Our question: among 9 crystals of space group P3m1, which one has a Fermi velocity of 4.140 ×10⁵ m/s, to within 0.090 ×10⁵ m/s? Each candidate is calculated separately with PBEsol in GPAW.

We already have the mean atomic mass for all the candidates, as listed here.

```
candidate  mean atomic mass (u)
CrWN2                      66.0
VMnAsP                     52.9
Co2RhMo                    79.2
CdSiBi2                   139.6
AlCoRh                     62.9
Mn2NCl                     39.8
TiAlCo                     44.6
CoIrRu                    117.4
RuWN2                      78.2
```

When we look at earlier results for crystals of space group P3m1, a higher mean atomic mass tends to go with a higher Fermi velocity. That gives us a sensible way to choose.

Starting with VMnAsP, we get a Fermi velocity of 2.283 ×10⁵ m/s.

Since the value falls short, we look for a higher mean atomic mass. CoIrRu has 117.4 u, and its result is 4.114 ×10⁵ m/s.

This crystal matches the target closely enough, and the search is complete.